# A screen of crystals that contain gold for a target elastic constant C11

Our target is an elastic constant C11 of 98 GPa, within 5 GPa, among 12 crystals that contain gold. Candidates are calculated one at a time with PBEsol in VASP 6.6.1.

The following table collects the formation energy for each candidate, as obtained in earlier calculations.

| candidate | formation energy (eV/atom) |
|---|---|
| In2Au (CdI2 type) | -0.1224 |
| Zn2Au (antifluorite) | -0.1042 |
| Au7W (Fm-3m) | 0.3552 |
| InNiAu2 (I-4m2) | -0.0901 |
| In3AuSb2Te2 (P-4m2) | -0.1166 |
| MnAu (CsCl type) | 0.0757 |
| CuAuSn (I4/mmm) | -0.1299 |
| BaAuBi (P6_3/mmc) | -0.8026 |
| InCuAu2 (I4/mmm) | -0.1003 |
| Mg2CdAu (Heusler) | -0.3658 |
| GaAuPdSn (P3m1) | -0.3506 |
| NbAu3Te3Se (R3m) | -0.2493 |

We are guided by earlier results for crystals that contain gold, in which a higher formation energy mostly came with a higher elastic constant C11. Calculating In3AuSb2Te2 first, we find an elastic constant C11 of 73 GPa. The result falls short of the target, which points to a higher formation energy. We therefore take MnAu (0.0757 eV/atom) and obtain 150 GPa. Drawing a straight line through the last two points, we expect the target at a formation energy of roughly -0.0542 eV/atom. InNiAu2, at -0.0901 eV/atom, is the nearest of those remaining and gives 174 GPa. The result for InNiAu2 moved away from the target, against the rule of thumb, so the formation energy is not all that matters here. We continue the search. Being above the target, this calls for a candidate with a lower formation energy. Zn2Au, at -0.1042 eV/atom, gives 95 GPa. This is within the tolerance of the target value, so this crystal is the one we were looking for, found after four runs.